Finding the pressure at which LaYGa4Pt4 (P4mm) reaches a given lattice parameter a

The target is a lattice parameter a of 4.0356 Å for LaYGa4Pt4 (P4mm), within 0.0090 Å, and the setting to find is the pressure. The runs used PET-OMat-S in UPET. Settings other than 0, 4, 8, 12 and 16 GPa cannot be run.

The first run, at 0 GPa, gives 4.2216 Å.

The value so far is too high. Since pressure usually shortens the lattice parameters, the next run was 8 GPa, which gave 4.1166 Å.

The last two runs give a linear estimate of about 14.2 GPa. The next run is at 16 GPa, the nearest setting, and gives 4.0393 Å.

That is close enough to 4.0356 Å, so no further runs are needed.